Searching crystals of space group R3m for a target minimum optical phonon frequency

Among 10 crystals of space group R3m, I look for a minimum optical phonon frequency of 155.05 cm⁻¹ within 5.00 cm⁻¹. Each candidate is calculated in turn with PET-MAD-S 1.6 in UPET 0.3.1.

Earlier calculations give the volume per atom for each candidate, as summarised below.

| candidate | volume per atom (Å³) |
|---|---|
| Al2Ga3Sb3As2 | 26.413 |
| La3AgIr8 | 18.676 |
| NbWC | 13.178 |
| Cd5TeS4 | 27.092 |
| Si4GeSnN8 | 9.299 |
| RuWC | 11.588 |
| AlGa3InSb5 | 30.222 |
| NaLaTeSe | 31.237 |
| HfTa2MoC4 | 11.185 |
| Ga3In2As4N | 22.292 |

Earlier results for crystals of space group R3m show that those with a larger volume per atom mostly have a lower minimum optical phonon frequency. I use this trend to guide the choice of the next candidate.

1. I start with AlGa3InSb5, whose minimum optical phonon frequency comes out as 29.30 cm⁻¹.
2. Too low. A crystal with a smaller volume per atom comes next, namely RuWC at 11.588 Å³, which gives 152.76 cm⁻¹.

The value agrees with 155.05 cm⁻¹ within the tolerance, so this crystal is the answer to the search.